The question was at which biaxial strain in the (001) plane the volume per atom of Sr3Ru2O7 (I4/mmm) reaches 13.771 Å³, within 0.030 Å³. I answered it with SevenNet-l3i5 calculations in SevenNet 0.13.0. Keep in mind that the calculations can only be done at -2.4, -1.2, 0, +1.2 and +2.4 %.

The run at +2.4 % came first, with 13.943 Å³. With the current value too high, and given that stretching a crystal usually gives it more volume, the sensible next step was 0 %. It produced 13.583 Å³. The last two runs, joined by a straight line, point to roughly +1.3 %. I used +1.2 %, the closest available, and it gave 13.766 Å³. With that, the target of 13.771 Å³ is met within the tolerance, and the search is done.

All of the runs above are collected here in the order I ran them.

```
strain (%)  volume per atom (Å³)
2.4                       13.943
0                         13.583
1.2                       13.766
```